# Finding the strain along [110] under uniaxial stress at which Zr2SiGeO8 (I-4) reaches a wanted minimum direct gap

For Zr2SiGeO8 (I-4), we ask which strain along [110] under uniaxial stress gives a minimum direct gap of 4.105 eV, with a tolerance of 0.020 eV, and answer it with PBE runs in GPAW. Runs can be performed at -2.4, -1.2, 0, +1.2 and +2.4 %, but not at any intermediate setting.

Starting at 0 %, we obtain 4.134 eV.
The value is above the target. A second run at +1.2 % is needed to find the direction, and gives 4.056 eV.
The target of 4.105 eV lies between the results for 0 % and +1.2 %, which are neighbouring settings, but neither is within the tolerance. The closest is 0 %, with 4.134 eV. A straight line between the two results reaches the target at about +0.4 %.